**Target Debye temperature among crystals of space group Pm**

This section searches 10 crystals of space group Pm for a Debye temperature of 248 K ± 9 K. Calculations use SevenNet-0 in SevenNet, one candidate at a time. The following table lists the known mean atomic mass of each candidate.

```
candidate     mean atomic mass (u)
Zr3WSi2Ge2                      82
MgCuO2                          30
Si2GeSnO8                       31
CoPt3Si3Ge                     100
TiPtSiGe                        86
PdPt7Si7Ge                     109
Co2Ni3Pd3Ge8                    75
La2LuAlO6                       58
La3Y3Nb2O14                     50
BaTiSO2                         50
```

Earlier results for crystals of space group Pm show that those with a higher mean atomic mass mostly have a lower Debye temperature. This guides the choice of candidates.

First calculated: BaTiSO2, with a Debye temperature of 314 K.

Too high. Next candidate with a higher mean atomic mass: La2LuAlO6 (58 u), result 338 K.

With La2LuAlO6, the search moved away from the target, showing that mean atomic mass is not all that counts. Since the value is above the target, Co2Ni3Pd3Ge8 is chosen for its higher mean atomic mass (75 u). Result: 243 K.

This crystal fits the search, which ends after three runs.